At which thickness of a film with (100) faces does the band gap of InCd2CuS4 (I-42m) reach 1.75 eV, within 0.02 eV? Answered by HSE06 calculations in VASP 6.6.1. Structures were relaxed beforehand with r2SCAN. The settings are limited to 5.6, 8.5, 11.3 and 14.1 Å.

Run 1, at 5.6 Å, gives 2.11 eV. Value too high at the extreme setting of the first run. That leaves settings on one side only. Next: 11.3 Å, giving 1.90 eV. Still short of the target. Continuing to 14.1 Å gives 1.75 eV. This lies within tolerance. No further runs are needed.